At what biaxial strain in the (001) plane does the density of Pt4SiGe3 (Pm) reach 12.975 g/cm³, to within 0.020 g/cm³? We answer this with PET-MAD-S 1.6 calculations in UPET 0.3.1. Calculations are available only at 0, +1, +2 and +3 %, so the answer has to be one of these settings.

Starting at 0 %, we find 13.210 g/cm³.

With the value too high, the relevant fact is that stretching a crystal usually lowers its density. Accordingly the next run uses +1 %, giving 13.090 g/cm³.

The linear estimate from the last two runs is about +2.0 %. The nearest setting we can use is +2 %, giving 12.973 g/cm³.

That is close enough to 12.975 g/cm³, and the search stops after three runs.